Determination of the biaxial strain in the (0001) plane at which Al2Co2Cu (R-3m) attains a specified maximum atomic spin moment

The aim is a maximum atomic spin moment of 1.015 μB (tolerance 0.004 μB) for Al2Co2Cu (R-3m), to be reached by adjusting the biaxial strain in the (0001) plane. All runs are carried out with VASP 6.6.1 at the PBE level. Runs are limited to the following settings: -3.6, -2.4, -1.2 and 0 %.

The search is begun at 0 %, where 1.073 μB is found. The first run was made at an extreme of the available settings, and the value obtained was too high. Only the settings on one side therefore remain, and -2.4 % is taken next. It gives 1.013 μB. The result agrees with the target, 1.015 μB, to within the tolerance. The search is therefore stopped.